Here is the question. At which biaxial strain in the (0001) plane does the volume per atom of Sc4InN5 (R-3m) reach 11.668 Å³, within 0.030 Å³? We answer it with PBE calculations in VASP. Nothing between the listed points is computed. The available settings are -3, -2, -1 and 0 %.

At 0 %, the first run gives 11.834 Å³. The value came out too high. What we know is that stretching a crystal usually gives it more volume. So -2 % is the sensible next step. It gives 11.471 Å³. A linear estimate from the last two points puts the target near -0.9 %. We run at -1 %, the closest available setting. That gives 11.652 Å³. This is close enough to 11.668 Å³. We are done, after three runs.